Identifying, among crystals that contain niobium, a crystal with a specified density

The search covers 14 crystals that contain niobium, of which one with a density of 7.728 g/cm³, to within 0.300 g/cm³, is required. Each candidate is calculated individually with MACE-MPA-0 in MACE 0.3.16.

Each candidate is listed below with its mean atomic mass, which does not need to be calculated.

```
candidate	mean atomic mass (u)
Ti7NbC4 (R3m)	40
SrLi2TaNbO7 (I4mm)	41
HfTa2NbC4 (R3m)	85
Zr3Nb2O10 (C2/m)	41
NbSi5C6 (P3m1)	25
ScNbCo2Sb2 (R3m)	83
HfNbC2 (Fd-3m)	74
Ba2LaNbO6 (C2/m)	60
Nb6AlSnC2 (Fm-3m)	73
NbSi2GeO8 (Pm)	29
NbSi3C4 (P3m1)	28
Nb2Hg (P6_3/mmc)	129
TaNb4P5 (C2/m)	71
TaNb2VO10 (Pm)	41
```

The choice is guided by a trend in earlier results for crystals that contain niobium: those with a higher mean atomic mass mostly show a higher density. TaNb4P5 is calculated first and gives 7.277 g/cm³. To raise the result, the search moves to a higher mean atomic mass, selecting HfNbC2 (74 u). The value obtained is 10.297 g/cm³. Since the value exceeds the target, the next candidate should have a lower mean atomic mass. The choice falls on Nb6AlSnC2 (73 u), which gives 7.736 g/cm³. The result matches the target of 7.728 g/cm³, so this crystal is the one sought.